The search runs over 12 crystals that contain indium. The target band gap is 5.369 eV, within 0.100 eV. One candidate at a time gets an rSCAN calculation in VASP 6.6.1. All structures had already been relaxed with r2SCAN. The values here were calculated on those structures.

Each candidate comes with a known mean atomic mass. The table shows these values.

| candidate | mean atomic mass (u) |
|---|---|
| InP3O9 (Cc) | 27.1 |
| In4Se3 (R-3m) | 99.5 |
| AlIn2SbP2 (P3m1) | 73.4 |
| YScAlInN4 (Cm) | 41.5 |
| Al2In3As3P2 (R3m) | 68.5 |
| KInBr2 (P-3m1) | 78.4 |
| Sr3Zr3In2C2 (P-4m2) | 79.0 |
| In2BiAs (I-42d) | 128.4 |
| In4GeO8 (C2/m) | 50.8 |
| Nb3In (Pm-3n) | 98.4 |
| InBAs2 (R3m) | 68.9 |
| Al8In2As5P5 (Cm) | 48.7 |

Here is a rule of thumb for crystals that contain indium. When the mean atomic mass is higher, the band gap is mostly smaller. Earlier results support this, and we use it to choose. We start with AlIn2SbP2. The result is 0.566 eV. The value is below the target. Next comes a crystal with a lower mean atomic mass: InP3O9, at 27.1 u. Its result is 5.416 eV. This is close enough to 5.369 eV. So this crystal is the one we wanted.